Strain along [010] under uniaxial stress needed to reach a target volume per atom for FeNiB (Ima2)

For FeNiB (Ima2), runs with PET-OMat-S in UPET search for the strain along [010] under uniaxial stress that brings the volume per atom to 8.879 Å³, within 0.008 Å³. Sampling is restricted to -2.4, -1.2, 0, +1.2 and +2.4 %, with nothing in between.

At 0 %, the first run gives 8.915 Å³. It is known that stretching a crystal usually gives it more volume. With the current value too high, that points to −1.2 %, and the run there gives 8.878 Å³. This falls within the tolerance, so the search for 8.879 Å³ ends with two runs. For exactly 8.879 Å³, interpolation gives about −1.17 %.